Task: among 11 crystals of space group P-3m1 that contain sulfur, find one with an elastic constant C13 of 22 GPa (tolerance 1 GPa). Method: PET-MAD-S 1.6+D3(BJ), in UPET, one candidate per run. Values of formation energy from earlier calculations are as follows.

| candidate | formation energy (eV/atom) |
|---|---|
| Pt3SnS8 | -0.5625 |
| PtSn3S8 | -0.5862 |
| Hf3Se2S4 | -1.7808 |
| In2SeS | -0.7122 |
| WSeS | -0.8119 |
| TiSn2Se2S4 | -0.8307 |
| LiSbS2 | -0.7995 |
| Ga2SeS | -0.7574 |
| HfSnSe2S2 | -1.0701 |
| ZrSn3S8 | -0.8939 |
| MoSeS | -0.9032 |

In earlier results for crystals of space group P-3m1 that contain sulfur, the elastic constant C13 is mostly higher where the formation energy is higher. This is used to select among the candidates.

The first candidate is TiSn2Se2S4. Its elastic constant C13: 12 GPa. Too low. Next candidate, higher in formation energy: Pt3SnS8 (-0.5625 eV/atom), with 23 GPa. The result matches the target 22 GPa, so this is the crystal looked for. The search stops after two runs.